Among 12 crystals of space group Cmmm we look for a crystal whose formation energy is -3.1736 eV/atom to within 0.1000 eV/atom. Each candidate is calculated separately with WC, using SIESTA 5.4.2.

The mean nearest-neighbour distance of each candidate is known from earlier calculations and is listed below.

\begin{tabular}{lr}
\hline
candidate & mean nearest-neighbour distance (Å) \\
\hline
W2MoSe9 & 2.4541 \\
AgMo3 & 2.7004 \\
W2MoS9 & 2.3204 \\
SrCd2S3 & 2.6240 \\
HfGeO4 & 1.9536 \\
NbRe3 & 2.6870 \\
Ba3Ti2SnO9 & 2.1460 \\
ZrTiO4 & 1.9861 \\
BaSr2Hf3O9 & 2.2162 \\
Ag2AuSn3 & 3.0433 \\
InTl2Cl3 & 3.2480 \\
MgAl3 & 2.9230 \\
\hline
\end{tabular}

Among crystals of space group Cmmm, earlier results show a common trend: the larger the mean nearest-neighbour distance, the higher the formation energy, in most cases. This trend directs the search. The calculation for NbRe3, the first candidate, gives a formation energy of 0.0929 eV/atom. Since the value exceeds the target, we turn to a crystal with a smaller mean nearest-neighbour distance, ZrTiO4 (1.9861 Å). Its result is -3.4164 eV/atom. This is too low, so a crystal with a larger mean nearest-neighbour distance is taken next: Ba3Ti2SnO9, with 2.1460 Å. It gives -3.1075 eV/atom. The search ends here after three runs: this crystal meets the target.